At which biaxial strain in the (0001) plane does AlGa3As3P (R3m) have a volume per atom of 21.652 Å³, to within 0.070 Å³? Calculations with PET-MAD-S 1.6+D3(BJ) in UPET 0.3.1 are used to answer this. Runs are possible only at the following settings: -1, 0, +1 and +2 %.

The first run, at 0 %, gives 21.830 Å³.

At present the value is too high. Physics tells us that stretching a crystal usually gives it more volume, so -1 % comes next. Its result is 21.493 Å³.

The search ends without a setting that meets the tolerance. Results for the neighbouring settings -1 % and 0 % bracket 21.652 Å³, yet both miss it. Closest is -1 %, with 21.493 Å³, and linear interpolation places the target near -0.5 %.